The volume per atom of Sc3GaInN5 (I4mm) as a function of strain along [001] under uniaxial stress: work so far

Using PBEsol in Quantum ESPRESSO, we search for the strain along [001] under uniaxial stress that brings the volume per atom of Sc3GaInN5 (I4mm) to 11.197 Å³, accepting any result within 0.005 Å³. The calculations can be done at -1, -0.5, 0, +0.5 and +1 % and at no other settings.

The search begins at 0 %, with a result of 11.168 Å³.

Our current value was too low. Physics helps here: stretching a crystal usually gives it more volume. That fixes the side of the next setting, +1 %, and the run there gave 11.224 Å³.

The last two runs define a straight line that crosses the target at about +0.52 %. At +0.5 %, the closest setting we can use, the result is 11.195 Å³.

This result is inside the tolerance, so the search is complete.